We have 13 crystals that contain tellurium. We look for one with a density of 5.32 g/cm³, within 0.08 g/cm³. Each candidate is calculated separately with HSE12, using the unnamed code. We start from the mean atomic mass, which is known for all candidates:

| candidate | mean atomic mass (u) |
|---|---|
| Mg3Te2Se (Immm) | 67.85 |
| ZnTe (NiAs type) | 96.49 |
| CaTe (NiAs type) | 83.84 |
| Ca2ZnTe3 (P6_322) | 88.06 |
| TeSe3 (R-3c) | 91.13 |
| TeS3 (R-3c) | 55.95 |
| Cu2HgSiTe4 (I-42m) | 108.27 |
| MgTe (rock salt) | 75.95 |
| CaZn5Te6 (P-31m) | 94.38 |
| CaZnTe2 (P-31m) | 90.16 |
| Mg6TeSe5 (C2/m) | 55.69 |
| CuAgHgSiTe4 (I-4) | 113.81 |
| Ag2HgSiTe4 (I-42m) | 119.35 |

For crystals that contain tellurium, earlier results link the two properties: a higher mean atomic mass mostly comes with a higher density. This tells us which candidate to try.

1. The search begins with TeSe3, which gives 6.29 g/cm³.
2. We are too high. A crystal with a lower mean atomic mass should help. Mg3Te2Se has 67.85 u and gives 4.67 g/cm³.
3. A linear estimate from the last two results gives a mean atomic mass of about 77.19 u. Among the crystals left, MgTe is nearest, at 75.95 u. There we get 4.85 g/cm³.
4. The result lies below the target. So we turn to Ca2ZnTe3, which has a higher mean atomic mass of 88.06 u. Its value is 4.88 g/cm³.
5. Too low. We move to a higher mean atomic mass and choose CaZnTe2 (90.16 u). This gives 5.27 g/cm³.

The search ends here, since this crystal is the one we looked for.